For a set of 9 films with (001) faces that contain silicon, the task is to find one with an ionisation energy of 4.923 eV, within 0.100 eV. Candidates are calculated one by one with PBE in GPAW. The calculations used crystal structures that had been relaxed beforehand with PBEsol. The table below lists the band gap of every candidate, taken from earlier calculations.

| candidate | crystal structure | film | band gap (eV) |
|---|---|---|---|
| Si(001) | diamond | 12.2 Å, H-capped | 1.2 |
| SiO2(001) | P4_12_12 | 7.0 Å | 3.8 |
| Si5S2O8(001) | – | 9 Å, S at the surface | 2.9 |
| ZnSiO3(001) | C2/m | 11.0 Å | 2.9 |
| NaSi2(001) | P4_132 | 6.4 Å | 0.2 |
| Si5Se2O8(001) | – | 9 Å, Se at the surface | 2.4 |
| SiGeSn(001) | C2/m | 10.6 Å, H-capped | 0.9 |
| SiGeO4(001) | P2_1 | 7.0 Å | 3.0 |
| Si3Ge(001) | P2/m | 20.1 Å, H-capped | 0.6 |

Among films with (001) faces that contain silicon, a larger band gap has mostly come with a higher ionisation energy in earlier results. The search used this to decide which candidate to try.

The first candidate is Si3Ge(001), and its ionisation energy comes out as 4.240 eV. The value lies below the target. The next candidate, Si(001), has a larger band gap of 1.2 eV and gives 4.918 eV. This is within the tolerance, and the search ended after two runs with this crystal.